### A crystal with the wanted band gap among crystals that contain strontium

Which of 13 crystals that contain strontium has a band gap of 0.8 eV, within 0.2 eV? We calculate the band gap for one candidate at a time, with PBE in Quantum ESPRESSO 7.5. The table lists the formation energy of each candidate as obtained in earlier calculations.

<table>
<tr><th>candidate</th><th>formation energy (eV/atom)</th></tr>
<tr><td>Sr4ScNbO8 (C2/m)</td><td>−3.0013</td></tr>
<tr><td>SrIrO3 (Cmcm)</td><td>−1.6272</td></tr>
<tr><td>Ba2SrZr3O9 (P4/mmm)</td><td>−3.2443</td></tr>
<tr><td>Sr4ZrHfTi2O12 (I4/mmm)</td><td>−3.2096</td></tr>
<tr><td>Ba2SrTi3O9 (Cmmm)</td><td>−3.1040</td></tr>
<tr><td>Sr2Ta2GaIr4 (C2/m)</td><td>−0.4615</td></tr>
<tr><td>Sr2CuWO6 (Fm-3m)</td><td>−2.2044</td></tr>
<tr><td>SrPb2F6 (I4/mmm)</td><td>−2.7493</td></tr>
<tr><td>SrMgF4 (P4/mmm)</td><td>−3.5942</td></tr>
<tr><td>SrPbP (P-6m2)</td><td>−0.4431</td></tr>
<tr><td>SrMg2 (cubic Laves)</td><td>−0.1048</td></tr>
<tr><td>Sr2BiAsO6 (I4/m)</td><td>−1.8860</td></tr>
<tr><td>SrCd2P2 (P-3m1)</td><td>−0.6117</td></tr>
</table>

Among crystals that contain strontium, a higher formation energy has mostly gone with a smaller band gap in earlier results, and the choice follows this.

Sr4ScNbO8 comes first and gives 2.4 eV.

Above target. The next candidate, Sr2BiAsO6, has a higher formation energy of −1.8860 eV/atom and gives 1.6 eV.

A straight line through the last two results meets the target at a formation energy of about −0.7707 eV/atom, so we calculate SrCd2P2, the nearest remaining at −0.6117 eV/atom, and get 0.7 eV.

This is the crystal that was looked for, and the search ends.